We want the share of Nb replaced by Ta at which Nb2GeSe (Imm2) has a density of 9.0 g/cm³. A deviation of up to 0.2 g/cm³ is acceptable. The calculations use PET-MAD-S 1.6 in UPET. Only the settings 0, 25, 50, 75 and 100 % are open to us.

The first run, at 75 %, gives 11.1 g/cm³.

We are above the target. To learn the direction, a second run is needed. At 25 % it gives 9.0 g/cm³.

That result is close enough to the target of 9.0 g/cm³. The search stops here.